# Adjusting the pressure to obtain the required density of states near the Fermi level in Co3Ru3WMo (P-6m2)

The aim is to find the pressure at which the density of states near the Fermi level of Co3Ru3WMo (P-6m2) reaches 0.771 states/eV per atom, to within 0.004 states/eV per atom. This is answered with PBE calculations in VASP. Runs may be carried out at 0, 5, 10 and 20 GPa, and at no other settings.

A first calculation at 0 GPa returns 0.818 states/eV per atom. Next is 5 GPa, which gives 0.794 states/eV per atom. It was chosen because the first run, at an extreme of the range, gave a value above the target, so only one side of the range was left to search. On a linear estimate from the two most recent runs, the target lies near 9.8 GPa. A run at 10 GPa, the nearest available setting, gives 0.772 states/eV per atom. The result is within tolerance, which concludes the search.